**Solution: choosing the share of In replaced by Al that gives In6WO12 (R-3) its wanted band gap**

For In6WO12 (R-3), find the share of In replaced by Al at which the band gap comes to 1.86 eV within 0.07 eV. Each run is a calculation with PBEsol in SIESTA. All structures come from an earlier relaxation with PBE, a different method. Only the following settings are available: 0, 16.7, 50, 83.3 and 100 %.

The first run, at 50 %, gives 2.47 eV.

One run cannot tell which way lowers the value, so the next is at 0 %. It gives 1.58 eV.

By a linear estimate from the last two runs, the target lies near 16 %. The closest setting available, 16.7 %, gives 1.90 eV.

Since this lies within the tolerance of the target value, no further runs are needed.